# Target lattice parameter a of TaSbO5 (I4mm) by varying the pressure

We searched for the pressure that brings the lattice parameter a of TaSbO5 (I4mm) to 5.3295 Å within 0.0010 Å, using PBE in CP2K. Runs are available only at 0, 1.5, 3 and 4.5 GPa.

At 3 GPa, the starting value is 5.3374 Å. So far the result is too high, and pressure usually shortens the lattice parameters. The search therefore moves to 4.5 GPa, with 5.3298 Å. That is within tolerance, so no further run is needed. The search took two runs.